# Tuning the band gap of In2O3 (R-3c) by varying the biaxial strain in the (0001) plane

In this example, the biaxial strain in the (0001) plane is sought at which the band gap of In2O3 (R-3c) reaches 0.9 eV, within 0.1 eV. The question is answered by calculations with PBEsol in VASP 6.6.1. For this question, the settings at which runs can be carried out are -1.5, 0, +1.5 and +3 %, and no others.

The search is started at 0 %, where 1.1 eV is obtained.

The result is too high, but with only one run it is not known which way the setting should be changed. A second run is therefore made at -1.5 %, and 1.2 eV is obtained.

By a linear estimate through the last two points, about +3.0 % would be needed. The run is therefore made at +3 %, the nearest available setting, and gives 0.7 eV.

The next setting is found with a straight line through the last two runs, which meets the target at about +1.2 %. At +1.5 %, the nearest setting available, a value of 0.9 eV is obtained.

The required accuracy has been reached, and the search is finished with four runs.